**Determining the biaxial strain in the (001) plane needed for a given density of Ni3Cu3Sn2 (Pmm2)**

We wish to determine the biaxial strain in the (001) plane that brings the density of Ni3Cu3Sn2 (Pmm2) to 9.484 g/cm³, to within 0.007 g/cm³. The calculations are made in SIESTA 5.4.2 with PBEsol. It should be kept in mind that runs are possible at -1, -0.5, 0, +0.5 and +1 % and at no other settings.

Our starting point is -1 %, which gives 9.584 g/cm³.

The value so far is too high. We know that stretching a crystal usually lowers its density, so the next setting to try is -0.5 %. It gives 9.553 g/cm³.

If we draw a straight line through the last two runs, it meets the target at roughly +0.61 %. We therefore take the nearest available setting, +0.5 %, and obtain 9.488 g/cm³.

Since this value is close enough to the target of 9.484 g/cm³, the search is complete. It took three runs.